The question here is at which strain along [110] under uniaxial stress the volume per atom of LaAlO3 (cubic perovskite) reaches 10.63 Å³, within 0.02 Å³. Calculations with PBEsol in VASP 6.6.1 are used to answer it. Calculations are available only at the following settings: -3, -1.5, 0, +1.5 and +3 %.

At 0 %, the first run gives 10.73 Å³.

The value so far is too high. Since stretching a crystal usually gives it more volume, the next setting to try is −1.5 %, which gives 10.64 Å³. This is close enough to 10.63 Å³ to end the search, which took two runs in total.